The search concerns 8 crystals that contain iridium. The aim is to find one with a Fermi velocity of 3.734 ×10⁵ m/s ± 0.100 ×10⁵ m/s, calculating the candidates one at a time with WC in Quantum ESPRESSO 7.5. Prior to the calculations, each structure was relaxed using PBEsol. Known values of mean atomic mass for the candidates are listed below.

| candidate | mean atomic mass (u) |
|---|---|
| CoPtIrRu (P4mm) | 136.8 |
| Co2NiIr (P-6m2) | 92.2 |
| CuIr (Cmmm) | 127.9 |
| Al2CoIr (P4/mmm) | 76.3 |
| IrRu (R-3m) | 146.6 |
| CuIrSbAs (P3m1) | 113.1 |
| PtIrSi (half-Heusler) | 138.5 |
| Ti2CuIr (P4/mmm) | 87.9 |

Previous results for crystals that contain iridium relate the two properties. Those with a higher mean atomic mass mostly have a higher Fermi velocity, and this directs the choice.

For the first candidate, PtIrSi, the calculated Fermi velocity is 10.570 ×10⁵ m/s. A value above the target calls for a lower mean atomic mass. The choice is Al2CoIr, whose mean atomic mass is 76.3 u, and its result is 3.823 ×10⁵ m/s. This crystal is the one sought, and the search ends.